**Finding which of the cadmium-doped crystals reach a wanted substitution energy**

The question is which of 11 cadmium-doped crystals has a substitution energy within 0.1 eV of 0.8 eV. Calculations with SevenNet-0 in SevenNet 0.13.0 are made for one candidate after another.

Earlier calculations give the change in volume per atom of every candidate. These values are collected in the table below.

```
candidate   crystal structure                                                                defect  change in volume (%)
Nb3Ga                   Pm-3n                                            Cd-doped, cell of 32 atoms                 0.966
Li3Sb                P6_3/mmc                                            Cd-doped, cell of 24 atoms                 0.825
Al4CuRu                  R-3m                                            Cd-doped, cell of 24 atoms                 1.384
MgCu2                    R-3m   Cd-doped, −1.5% biaxial strain in the (111) plane, cell of 24 atoms                 0.290
InAs                 wurtzite                                            Cd-doped, cell of 36 atoms                -0.216
AlAgS2                   P3m1                                            Cd-doped, cell of 36 atoms                 1.973
Li3Al2                   R-3m    Cd-doped, +1% biaxial strain in the (0001) plane, cell of 35 atoms                 0.197
Ga3InAs4                P-43m                                            Cd-doped, cell of 32 atoms                 1.500
LiMg7                   P-6m2  Cd-doped, +0.5% biaxial strain in the (0001) plane, cell of 24 atoms                -0.686
AlGaIn2N4                P3m1                                            Cd-doped, cell of 32 atoms                 3.291
AlGaAg2Se4                I-4                                            Cd-doped, cell of 32 atoms                 1.355
```

Among cadmium-doped crystals, a larger change in volume per atom mostly goes with a higher substitution energy, as earlier results show. The search uses this to choose the next candidate.

The first candidate is Cd-doped MgCu2. Its substitution energy comes out as 0.3 eV.

Being below the target, this calls for a candidate with a larger change in volume per atom. Cd-doped Li3Sb, at 0.825 %, gives 0.8 eV.

This value is within the tolerance. The search thus ends after two runs with this crystal.